What biaxial strain in the (100) plane gives SiC (Pmm2) the mean nearest-neighbour distance we want?

The question here is which biaxial strain in the (100) plane brings the mean nearest-neighbour distance of SiC (Pmm2) to 1.791 Å, within 0.002 Å. We answer it with PBEsol calculations in VASP. Only 0, +1.5, +3 and +4.5 % are available as settings for the runs.

A first calculation at +3 % yields 1.804 Å. The value so far is too high. Since stretching a crystal usually moves its atoms apart, the next setting to try is 0 %, which gives 1.778 Å. A straight line through the last two runs reaches the target at about +1.5 %. The nearest available setting is +1.5 %, which gives 1.790 Å. This is close enough to the target of 1.791 Å, and the search stops.